**Computational screening of crystals that contain tin by minimum direct gap**

The aim is a minimum direct gap of 2.0 eV (within 0.1 eV) among 15 crystals that contain tin. PBEsol calculations in VASP 6.6.1 treat one candidate at a time.

Earlier calculations give the formation energy of each candidate, as listed below.

| candidate | formation energy (eV/atom) |
|---|---|
| SrCaZrSnO6 (P4mm) | −2.7905 |
| La2ZnSnO6 (R-3) | −2.6010 |
| SiGeSn2O8 (I-4) | −1.9211 |
| Zr3Sn3N8 (R3) | −0.6162 |
| CsLaSn2O6 (I-42m) | −2.0944 |
| Zr2HfSnS2O6 (Fmm2) | −2.5629 |
| Cd4SiSnO8 (P2/m) | −1.5599 |
| Ba2CeSnO6 (P4/mmm) | −2.7748 |
| Ca2HfSnO6 (Fm-3m) | −2.7942 |
| CdSn5O6 (Cm) | −1.1978 |
| Si3SnC4 (Cm) | 0.0900 |
| BaMgSn2O6 (P4/mmm) | −1.9559 |
| SnPb5Te6 (C2/m) | −0.3566 |
| Hf3SnO8 (C222) | −3.1524 |
| SnPbO3 (R3c) | −1.4999 |

The choice of candidates relies on a trend from earlier results for crystals that contain tin: a higher formation energy mostly goes with a smaller minimum direct gap.

First in line is SnPb5Te6, with a minimum direct gap of 0.4 eV. Since the value is too low, SiGeSn2O8 is tried next, having a lower formation energy of −1.9211 eV/atom. It yields 1.6 eV. Next comes Zr2HfSnS2O6, whose formation energy of −2.5629 eV/atom is closest to the linear estimate of −2.4426 eV/atom. Its result is 2.0 eV. Since this agrees with the target of 2.0 eV, the search ends with this crystal.